The question here is at which biaxial strain in the (001) plane the in-plane stress of Li2CN2 (I4/mmm) reaches -0.304 GPa, within 0.070 GPa, and calculations with PBEsol in VASP are used to answer it. Only the settings -1, -0.5, +0.5 and +1 % are open to calculation, which means that the value in question has to be located within this fixed set.

The first run, at +1 %, gives 0.677 GPa. It is known that more stretching needs more tensile stress. With the current value too high, this fixes the side on which the search must continue, and the run with -0.5 % returned -0.341 GPa. This lies within the tolerance, and the search ends here. If one interpolates between the runs, the value of exactly -0.304 GPa corresponds to about -0.445 %.